We look among 13 crystals that contain niobium for one whose formation energy is −0.552 eV/atom, to within 0.040 eV/atom. Each candidate is calculated separately with PBEsol in Quantum ESPRESSO.

Here is the volume per atom of each candidate, known from earlier calculations:

```
candidate     structure  volume per atom (Å³)
NbCrN2            P-6m2                  9.37
NbRhSi     half-Heusler                 16.65
TaNbB2O8           Pmma                  8.84
NbVMo              I4mm                 15.16
Nb3CN               R3m                 12.45
NbSi2            I4/mmm                 14.46
NbW                Cmmm                 16.39
Ta3Nb2VN3            Cm                 12.67
Li2NbAgS4         P-42m                 26.64
NbAl               Cmmm                 16.38
Nb2VNi             Ama2                 14.70
HfNbCN            P-6m2                 13.23
NbSnC2            P-4m2                 15.19
```

Among crystals that contain niobium, a larger volume per atom has mostly gone with a higher formation energy in earlier results, so the search uses that.

1. NbSnC2 first. Its formation energy is 0.600 eV/atom.
2. Since that is too high, we pick a crystal with a smaller volume per atom, namely TaNbB2O8 at 8.84 Å³. It gives −2.753 eV/atom.
3. A linear estimate puts the required volume per atom at about 13.01 Å³. Among the remaining crystals HfNbCN, at 13.23 Å³, is nearest. Its result is −0.989 eV/atom.
4. The last two results, on a straight line, point to a volume per atom of about 14.32 Å³. NbSi2 is closest with 14.46 Å³ and gives −0.557 eV/atom.

That fits, so the search stops with this crystal after four runs.